We want to find the biaxial strain in the (0001) plane that brings the density of Cu2AgSn (P-6m2) to 8.56 g/cm³, within 0.01 g/cm³. The density is calculated with LDA, using CP2K. Only the settings -1.6, -0.8, 0, +0.8 and +1.6 % can be used for the calculations.

Starting at 0 %, the calculation gives 8.67 g/cm³. So far the result is too high. It is known that stretching a crystal usually lowers its density, and this points to +1.6 % as the next setting. That run gives 8.52 g/cm³. Drawing a straight line through the last two results gives about +1.17 % for the target. The closest setting that can be run is +0.8 %. It gives 8.59 g/cm³. Between +0.8 % and +1.6 %, two adjacent settings, the result passes through 8.56 g/cm³, yet neither setting lands within the tolerance. The closest result is 8.59 g/cm³, from +0.8 %. A linear estimate places 8.56 g/cm³ at roughly +1.14 %.

The table below lists every run described above, in the order in which they were carried out.

| strain (%) | density (g/cm³) |
|---|---|
| 0 | 8.67 |
| 1.6 | 8.52 |
| 0.8 | 8.59 |